**Picking a crystal by its maximum atomic spin moment from crystals that contain palladium**

The task is to find, among 15 crystals that contain palladium, a crystal whose maximum atomic spin moment is 2.573 μB within 0.100 μB. I run PBE in VASP for one candidate after another.

For each candidate, the mean nearest-neighbour distance is known from earlier work, and I collect the values in the following table.

```
candidate            mean nearest-neighbour distance (Å)
Co2Ni2CuPd (P3m1)                                 2.4873
Fe3Co2Pd (P4/mmm)                                 2.4916
Co2Pd (P6_3/mmc)                                  2.4566
Co2Pd (P-3m1)                                     2.4943
EuPd2AsP (P4mm)                                   2.5982
SmAl2Pd2 (I4/mmm)                                 2.6829
FeCo2Pd2 (I4/mmm)                                 2.5065
Fe2CoPd (R3m)                                     2.5063
Fe2Co2Pd3 (I4mm)                                  2.5583
FeCoPd2 (Cm)                                      2.5133
Mn2AuPd (Pmmm)                                    2.7225
Fe2Ni6Pd3Pt (Pmm2)                                2.5597
Fe4CoNi2Pd (P4/mmm)                               2.5042
Co3Pd3Sn2 (R-3m)                                  2.6046
Fe4PdRu (Cmme)                                    2.4761
```

In earlier results for crystals that contain palladium, the mean nearest-neighbour distance and the maximum atomic spin moment mostly rise together: a larger mean nearest-neighbour distance usually means a larger maximum atomic spin moment. I let this guide the search. I begin the search with Fe3Co2Pd and obtain 2.883 μB. This is too high, so I take a crystal with a smaller mean nearest-neighbour distance next: Fe4PdRu, whose mean nearest-neighbour distance is 2.4761 Å. It gives 2.741 μB. Since the value is too high, I move to Co2Pd (P6_3/mmc), whose mean nearest-neighbour distance is smaller at 2.4566 Å. The result is 1.927 μB. After three runs, I have not found the crystal I am looking for. The results so far and the rule that guided the search put its mean nearest-neighbour distance between 2.4566 Å and 2.4761 Å, but none of the candidates I have not yet tried falls in that range. The closest result was for Fe4PdRu, at 2.741 μB.